Goal: among 15 point defects in crystals that contain antimony, find one with a substitution energy of 1.988 eV within 0.100 eV. Each candidate is calculated in turn with PET-OMat-S+D3(BJ) using UPET. From earlier calculations, each candidate has a known distance to the site's neighbours:

\begin{tabular}{lrrr}
\hline
candidate & crystal structure & defect & mean distance to neighbours (Å) \\
\hline
Bi4Sb2Te9 & – & Pb-doped, sheet, cell of 30 atoms & 3.2067 \\
In6SbAs2P3 & P3m1 & Sn-doped, cell of 36 atoms & 2.7546 \\
CaLiSb & P4/nmm & Bi-doped, +1\% biaxial strain in the (001) plane, cell of 24 atoms & 3.0693 \\
RuSb2 & Pnnm & Fe-doped, cell of 24 atoms & 2.5724 \\
YPtSb & half-Heusler & As-doped, cell of 24 atoms & 2.8188 \\
BSb & zinc blende & Zn-doped, cell of 54 atoms & 2.4416 \\
BiSbSe2I2 & Pmn2\_1 & P-doped, cell of 24 atoms & 2.6494 \\
Al2Ga4Sb5As & P3m1 & Te-doped, cell of 48 atoms & 2.7402 \\
Al6SbAsP4 & Cm & Si-doped, cell of 36 atoms & 2.3954 \\
Ga4SnSb2Se & I-42m & As-doped, cell of 40 atoms & 2.4923 \\
SbI3 & R-3 & Si-doped, −0.5\% biaxial strain in the (0001) plane, cell of 32 atoms & 2.8701 \\
BiSbTe2Se & Cm & Mg-doped, cell of 30 atoms & 2.9387 \\
BiSbTe3 & R3m & Ti-doped, cell of 35 atoms & 2.8369 \\
SbSeI & Pnma & Br-doped, cell of 24 atoms & 2.9704 \\
BiSb3Te5Se & R3m & N-doped, cell of 40 atoms & 2.1678 \\
\hline
\end{tabular}

The choice is guided by earlier results for point defects in crystals that contain antimony: where the distance to the site's neighbours is larger, the substitution energy is mostly lower.

A first calculation, for Bi-doped CaLiSb, returns 0.442 eV.

Since the result falls short of the target, P-doped BiSbSe2I2 follows, with a smaller distance to the site's neighbours of 2.6494 Å, and yields 1.306 eV.

Drawing a straight line through the last two points suggests a distance to the site's neighbours of roughly 2.3180 Å, so Si-doped Al6SbAsP4 (2.3954 Å) is next. It gives 2.038 eV.

This is the crystal that was looked for. It meets 1.988 eV, and the search needed three runs.